At what pressure does the lattice parameter c of Mo3Sb2 (R-3m) reach 19.822 Å, to within 0.020 Å? We answer this with calculations using PET-OMAD-S in UPET 0.3.1. The choice is restricted to 0, 3, 6 and 9 GPa, since these are the only settings at which a run can be made.

At 3 GPa, the starting point, the result is 19.983 Å. So far the value is too high. Physics gives a clear hint here: pressure usually shortens the lattice parameters. Following that hint, we move to 6 GPa and obtain 19.827 Å. That is close enough to the target of 19.822 Å, so we stop.